Out of 12 crystals that contain germanium, we want the one with a transverse speed of sound of 2.5 km/s, within 0.1 km/s. Candidates are calculated in turn with PBEsol, using Quantum ESPRESSO 7.5.

Earlier calculations give the mean nearest-neighbour distance of each candidate. The table below lists them.

```
candidate	structure	mean nearest-neighbour distance (Å)
Sr6GeO8	Fm-3m	2.264
BaGe2PbO6	Fm-3m	2.101
ZrGeO4	I4_1/a	1.838
WSiGe	I4mm	2.625
Ba6GeO8	Fm-3m	2.361
IrWGe2	Heusler	2.656
ZrHfSiGeO8	I-4m2	1.758
CdGeP2	I-42d	2.387
SiGe2SnO8	P2/m	1.865
LaGe	Pnma	2.896
Ge3Sn	P-4m2	2.524
SrGeO3	cubic perovskite	2.057
```

The choice follows a trend seen for crystals that contain germanium. Earlier results show that a larger mean nearest-neighbour distance mostly comes with a lower transverse speed of sound.

1. The first candidate is ZrGeO4, and its transverse speed of sound comes out as 3.9 km/s.
2. Above the target, so a larger mean nearest-neighbour distance is next: CdGeP2 with 2.387 Å. Result: 2.8 km/s.
3. The linear estimate from the last two results is a mean nearest-neighbour distance of about 2.537 Å. Of those left, Ge3Sn is nearest at 2.524 Å: 2.6 km/s.

So this crystal is the one we were looking for.